# Finding the share of In replaced by Al that gives In5Sb2P3 (Cm) a set lattice parameter a

Search over share of In replaced by Al for In5Sb2P3 (Cm): the lattice parameter a should come to 13.69 Å within 0.05 Å. Calculations: r2SCAN, VASP. Only the settings 0, 40, 60, 80 and 100 % are open for runs.

First run at 0 %: 14.41 Å. With the first run at one end of the range and its value too high, there is only one direction left to search. 60 % comes next and yields 13.88 Å.

From a linear estimate, the target lies at about 82 %. Running the nearest setting, 80 %: 13.68 Å. That lies close enough to the target of 13.69 Å, and the search stops here after three runs.